# Finding the right strain along [1-100] under uniaxial stress for a chosen volume per atom in In5Au6Bi (R32)

The aim is to find the strain along [1-100] under uniaxial stress that gives In5Au6Bi (R32) a volume per atom of 22.43 Å³, within 0.01 Å³. This is worked out with a series of calculations using PBEsol in the unnamed code. The possible settings are 0, +1.5, +3 and +4.5 %. Runs at other values are not an option.

To begin with, a run at +1.5 % gives 22.47 Å³. Physics gives a clear hint here, since stretching a crystal usually gives it more volume. As the value so far is too high, the next step is 0 %, which yields 22.42 Å³.

That is close enough, and the search ends. An interpolation between the runs suggests that exactly 22.43 Å³ would come at about +0.30 %.